**Setting the band gap of NaLiAl2O4 (Pc) by adjusting the biaxial strain in the (100) plane**

Using WC in SIESTA, we look for the biaxial strain in the (100) plane that brings the band gap of NaLiAl2O4 (Pc) to 3.854 eV, within 0.020 eV. Structures were not relaxed in these runs but taken from a prior relaxation with PBE. Any answer must be taken from the settings that can actually be run, which are -2, -1, 0, +1 and +2 %.

We start at 0 %, which gives 3.958 eV. Too high, then, and with one run there is no telling which direction helps. A run at +2 % follows and yields 3.763 eV.

The linear estimate based on the last two results is about +1.1 %, so the next run is at +1 %, the nearest available setting. It gives 3.861 eV. That is close enough to the target of 3.854 eV, and the search stops after three runs.